## Finding the number of layers at which AuBr (P4_2/ncm) reaches a wanted band gap

This search targets a band gap of 1.589 eV (within 0.010 eV) for AuBr (P4_2/ncm), varying the number of layers. All runs use PBEsol+D3(BJ) in GPAW 26.7.0. The crystal structures were relaxed beforehand with r2SCAN+D3(BJ). Runs can be performed at 1, 2, 3 and 4 layers, but not at any intermediate setting.

Our first run is at 4 layers and gives 1.558 eV.

Starting from an extreme setting, the first result came out too low. This leaves the settings on one side only, and the next run, with 2 layers, yields 1.670 eV.

The results at 2 layers and 4 layers bracket the target. At 3 layers, between the two, we obtain 1.591 eV.

This is within the tolerance, so the search ends here after three runs.